Matching a target mean nearest-neighbour distance within a set of crystals of space group Pmc2_1

We calculate the mean nearest-neighbour distance of 10 crystals of space group Pmc2_1 one by one with LDA in GPAW 26.7.0 until one reaches 2.3752 Å within 0.0050 Å.

The table below lists the known mean atomic mass of every candidate.

```
candidate  mean atomic mass (u)
GaAlP2                       40
NiPtGe2                     100
GaAlAs2                      62
CoNiSiGe                     55
VPt2Si3                      88
Zn2SeS                       60
PdIrSi2                      89
Ga2AsP                       61
NiPtSi2                      77
NbPt2Si3                     95
```

Earlier results for crystals of space group Pmc2_1 show that those with a higher mean atomic mass mostly have a larger mean nearest-neighbour distance. This guides the choice of candidates.

1. We calculate NiPtSi2 first and obtain 2.3009 Å.
2. The value falls short of the target, so we move to NiPtGe2, whose mean atomic mass of 100 u is higher. It gives 2.3721 Å.

This crystal meets the target of 2.3752 Å, and the search stops.